### Matching a target band gap within crystals that contain indium

Among 12 crystals that contain indium, we look for one with a band gap of 0.952 eV within 0.070 eV, calculating candidates one at a time with r2SCAN+D3(BJ) in the unnamed code. Earlier calculations give the following values of formation energy for the candidates.

\begin{tabular}{lr}
\hline
candidate & formation energy (eV/atom) \\
\hline
ScInS3 (P3m1) & -1.371 \\
AlGa2In3As6 (C2) & -0.415 \\
In2SeS (R3m) & -0.708 \\
In3B5N8 (P3m1) & 0.117 \\
LuYIn2O6 (Imm2) & -2.765 \\
AlInCu2O4 (P-3m1) & -1.704 \\
In6AsN5 (P31m) & -0.099 \\
In3As2P (Pmm2) & -0.363 \\
YIn4N5 (C2/m) & -0.419 \\
Sc4InN5 (C2/m) & -1.801 \\
AlGa2In3P6 (Cm) & -0.445 \\
Zn2InCuS4 (I-42m) & -0.856 \\
\hline
\end{tabular}

The choice uses the trend found earlier for crystals that contain indium: a higher formation energy mostly comes with a smaller band gap.

In6AsN5 comes first and gives 0.000 eV. Being too low, the result calls for a lower formation energy. ScInS3, with -1.371 eV/atom, gives 1.856 eV. A straight line through the last two points gives a formation energy of about -0.751 eV/atom. We take In2SeS, whose formation energy of -0.708 eV/atom is nearest among those left, and obtain 1.015 eV. This crystal matches the target of 0.952 eV within tolerance and is the one sought, found after three runs.